Among 8 crystals of space group Cmmm, we look for one with a bulk modulus of 27.9 GPa, within 6.0 GPa. The bulk modulus is calculated with LDA in GPAW for one candidate after another. Earlier calculations give the following values of formation energy for the candidates.

| candidate | formation energy (eV/atom) |
|---|---|
| Li5Mg3 | -0.057 |
| ZrGeO4 | -2.839 |
| HfGeO4 | -2.863 |
| SrCaFe4As4 | -0.662 |
| TiTaAl6 | -0.383 |
| ScZrCo4Si4 | -0.907 |
| SrCaRu4P4 | -0.969 |
| TiSiO4 | -3.173 |

To choose the next candidate, we use a trend seen in earlier results for crystals of space group Cmmm: where the formation energy is higher, the bulk modulus is mostly lower.

The first candidate is TiTaAl6, and its bulk modulus comes out as 131.7 GPa.

Too high, then, and so the next candidate should have a higher formation energy. We take Li5Mg3 (-0.057 eV/atom) and find 24.8 GPa.

That is close enough to the target of 27.9 GPa, so this crystal is our answer.